### A target mean nearest-neighbour distance among crystals that contain scandium

Among 15 crystals that contain scandium, we look for one with a mean nearest-neighbour distance of 2.5448 Å within 0.0200 Å, calculating the mean nearest-neighbour distance with PET-OMAD-S in UPET 0.3.1 for one candidate at a time.

For all candidates, the mean atomic mass is known in advance, as the following table shows.

```
candidate	mean atomic mass (u)
Sc7AlN8 (Cmmm)	28
ScGa3N4 (Pm-3m)	39
ScTaZnAs (Pmmn)	92
LaLu4Sc3S12 (Pm)	68
YSc2AlN4 (Cm)	33
Sc3GaGe (Pm-3m)	55
Sc2GeTe4 (I-4m2)	96
ScAgS2 (R3m)	54
Sc2ZrS2N2 (P-6m2)	39
Sc4AlN5 (I4/m)	28
Cs2NaScF6 (Fm-3m)	45
Sc6GaN7 (R-3m)	31
ScInN2 (R3m)	47
ScInS2 (P6_3/mmc)	56
Sc3Cu2AuSi3 (Amm2)	60
```

For crystals that contain scandium, earlier results link a higher mean atomic mass to a mostly larger mean nearest-neighbour distance, and the search relies on this link.

We calculate Sc7AlN8 first and obtain 2.1839 Å. We continue with Sc3Cu2AuSi3, whose mean atomic mass is higher at 60 u, because the last result is too low. This yields 2.5376 Å. The value lies within the tolerance, so this is the crystal in question and no further candidates need checking.